The task in this entry is to find, among 10 crystals that contain rubidium, one whose maximum zone-centre phonon frequency without LO shift is 1494 cm⁻¹ within 20 cm⁻¹. Each candidate is calculated separately with PET-MAD-S 1.6 in UPET 0.3.1. The table below gives the known mean atomic mass of all candidates.

| candidate | structure | mean atomic mass (u) |
|---|---|---|
| CsRbInAuCl6 | F-43m | 74.3 |
| Cs3RbBr4 | Im-3m | 100.5 |
| CsRbTlBiCl6 | F-43m | 84.4 |
| Cs5RbCl6 | P2/m | 80.2 |
| Rb5NaSe3 | P-62m | 76.4 |
| Rb2Mg2BiSb | P4mm | 91.7 |
| Rb2LiRhF6 | P-3m1 | 39.5 |
| RbLiGe2 | Imm2 | 59.4 |
| Rb4HCl3 | P4/mmm | 56.2 |
| Rb2KScH6 | Fm-3m | 26.1 |

Earlier results for crystals that contain rubidium show that those with a higher mean atomic mass mostly have a lower maximum zone-centre phonon frequency without LO shift, and I use this to guide the choice. A first calculation, for Cs5RbCl6, gives a maximum zone-centre phonon frequency without LO shift of 165 cm⁻¹. The result stays under the target, so the next candidate should have a lower mean atomic mass. For Rb2KScH6, with 26.1 u, I get 1497 cm⁻¹. This is the crystal I was looking for.